Calculations in VASP with AM05 give the effective hole mass of one candidate at a time. The search covers 11 crystals of three elements. The target is 0.270 mₑ, within 0.040 mₑ. All structures come from an earlier relaxation with PBEsol.

The minimum direct gap of every candidate is known from earlier calculations. Here they are.

```
candidate  structure  minimum direct gap (eV)
SrTiO3      P6_3/mmc                    1.778
BaClF         P4/nmm                    5.354
Si5GeN8           Cc                    4.224
HfSi7C8         P3m1                    1.245
LiGaS2        Pmn2_1                    1.593
Cd4TeS3           Cm                    0.477
ScAl2N3         P3m1                    2.965
Mg3Zn2O5        R-3m                    2.422
SrHfO3      P6_3/mmc                    3.681
TiSiO4        I4_1md                    1.525
TiSiC2        P6_3mc                    0.993
```

A rule from earlier results applies to crystals of three elements. Those with a larger minimum direct gap mostly have a larger effective hole mass. So the minimum direct gap guides the choice. The search begins with Si5GeN8. It gives 1.420 mₑ. Too high. We move to a smaller minimum direct gap and pick Cd4TeS3 (0.477 eV). The result is 0.259 mₑ. The search ends with Cd4TeS3. Its value of 0.259 mₑ lies within the tolerance. Total: two runs.